**Density across crystals of the CsCl type: finding a crystal with a set value**

We are given 10 crystals of the CsCl type and need one with a density of 5.54 g/cm³, to within 0.20 g/cm³. Candidates are calculated one by one using PET-MAD-S 1.6 in UPET 0.3.1. The candidates, with their known mean atomic mass, are:

```
candidate  mean atomic mass (u)
NbMo                       94.4
TaIn                      147.9
ZrNi                       75.0
GaPb                      138.5
GaIr                      131.0
HfRu                      139.8
CaPd                       73.2
ZrRu                       96.1
TiRu                       74.5
InPd                      110.6
```

Since earlier results for crystals of the CsCl type show that a higher mean atomic mass mostly comes with a higher density, the mean atomic mass serves as a guide.

A first calculation on TiRu returns 8.52 g/cm³. To bring the result down, the search picks a crystal with a lower mean atomic mass: CaPd (73.2 u). It gives 5.67 g/cm³. This is the crystal we were looking for, so the search ends.